Here is the question. At which biaxial strain in the (0001) plane does the density of C (P6_3/mmc) reach 2.255 g/cm³, within 0.007 g/cm³? We answer it with LDA calculations in Quantum ESPRESSO. There are runs at 0, +1, +2 and +3 %. Those are the only settings we can use.

We start at +1 %. The result is 2.304 g/cm³. Right now we are too high. From physics, stretching a crystal usually lowers its density. So the next run should use +3 %. That run gives 2.207 g/cm³.

The last two runs define a straight line. That line reaches the target around +2.0 %. So we go to +2 %, which gives 2.255 g/cm³. This meets the target 2.255 g/cm³ within the tolerance. No more runs are needed.